Calculations with WC, run in SIESTA, are used to find the thickness of a film with (010) faces at which ZnHg3Te2Se2 (Cm) has a band gap of 1.077 eV to within 0.050 eV. Each structure had first been relaxed with PBEsol. Calculations are restricted to 4.4, 6.6, 8.7 and 10.9 Å, with no values in between.

First run: 1.267 eV at 6.6 Å.
The value is too high. With only one run the direction is unknown, so a second run follows at 10.9 Å, giving 0.868 eV.
The results at 6.6 Å and 10.9 Å lie either side of the target, so 8.7 Å comes next. It returns 1.090 eV.
The result is close enough to the target, and no further runs are needed.